This section identifies which of 11 crystals of space group Cmmm has an effective electron mass of 0.27 mₑ, within 0.01 mₑ. We calculated candidates one by one with PBEsol in VASP 6.6.1.

We list below the minimum direct gap of each candidate. The values come from earlier calculations.

| candidate | minimum direct gap (eV) |
|---|---|
| ScSbO4 | 1.5 |
| K2YTe2F | 1.4 |
| KAlF4 | 6.6 |
| Sc3InN4 | 0.7 |
| Ba2SrZr3O9 | 3.4 |
| Li2YTe2F | 0.9 |
| Ti3PbO8 | 0.9 |
| BaCa2Ti3O9 | 2.0 |
| Na2YTe2F | 1.2 |
| La2LuTaO7 | 2.9 |
| SnSeO4 | 1.5 |

We guided the choice by a trend seen in earlier results for crystals of space group Cmmm. Those with a larger minimum direct gap mostly show a larger effective electron mass.

For Li2YTe2F, the first candidate, the effective electron mass is 0.32 mₑ. To lower the result, we chose Sc3InN4, whose minimum direct gap is smaller (0.7 eV). This gives 0.27 mₑ. It is therefore the crystal we were looking for. The search took two runs.